The lattice parameter a of Ti2Mo2CN (I-4m2) and the pressure that delivers it

We set out to find which pressure gives Ti2Mo2CN (I-4m2) a lattice parameter a of 4.2288 Å, within 0.0010 Å, by calculating with r2SCAN in GPAW. Any answer has to come from a short list, since runs are available at 0, 3, 6 and 12 GPa and nowhere in between.

Starting at 0 GPa, we obtain 4.2381 Å.

At this point the value is too high. It is well established that pressure usually shortens the lattice parameters, so 3 GPa is the sensible next step. It gives 4.2284 Å.

The result is within the tolerance, so the search finishes after two runs.